Finding the thickness of a film with (11-20) faces at which the band gap of ZnCdSeS (R3m) is 2.057 eV, within 0.040 eV, took several PBE calculations in SIESTA, which I describe below. The crystal structures themselves had been relaxed beforehand with r2SCAN. I should add that I can only run the calculations at 4, 6, 8 and 10 Å and at nothing in between.

My starting point was 4 Å, and the result there was 2.587 eV. With the first run at the very end of the range and its value too high, there was just one direction left to go. 8 Å came next and gave 1.939 eV. I then tried 6 Å, between 4 Å and 8 Å, since the target lies between the results at those two settings. The result was 2.071 eV. Since this lies within the tolerance, the search was complete after three runs.